This search looks for the pressure at which RbPbI2Br (P4/mmm) has a lattice parameter a of 6.35 Å, within 0.02 Å. Each run uses PET-OMat-S in UPET. Runs are available only at 0, 1, 2 and 3 GPa.

The first setting is 0 GPa. It gives 6.40 Å. The last result was too high. The next setting was chosen on the side indicated by a known effect. That effect is that pressure usually shortens the lattice parameters. With 1 GPa, the value is 6.28 Å. The settings 0 GPa and 1 GPa are neighbours. The target of 6.35 Å lies between their results. Neither result is within the tolerance. The closer one is 0 GPa, with 6.40 Å. A straight line between the two results reaches the target at about 0.4 GPa.